The task here is to pick out, from 11 crystals that contain fluorine, one with a volume per atom of 23.15 Å³ to within 0.40 Å³. The volume per atom is calculated one crystal after another, using AM05 in Quantum ESPRESSO. Each candidate's mean atomic mass is already available. The list:

| candidate | mean atomic mass (u) |
|---|---|
| RbNaF2 (P4/mmm) | 37 |
| SrCuSeF (P4/nmm) | 62 |
| NaF (rock salt) | 21 |
| ZnF2 (rutile) | 34 |
| CsRbF2 (P4/mmm) | 64 |
| PbClF (half-Heusler) | 87 |
| SrHF (half-Heusler) | 36 |
| Na3TeF (Pm-3m) | 43 |
| KMgF3 (cubic perovskite) | 24 |
| KZnF3 (cubic perovskite) | 32 |
| KSrCO3F (P-6m2) | 29 |

Earlier results for crystals that contain fluorine show that those with a higher mean atomic mass mostly have a larger volume per atom as well. That guides which candidate to try. The first run is for RbNaF2: 19.13 Å³. The result is below the target, so the next candidate should have a higher mean atomic mass. SrCuSeF has 62 u and comes out at 17.70 Å³. With SrCuSeF, the result moved off target despite its mean atomic mass. The search goes on. Since the result is too low, we turn to a higher mean atomic mass and take PbClF (87 u). It gives 23.27 Å³. That is the one. Finished after three runs.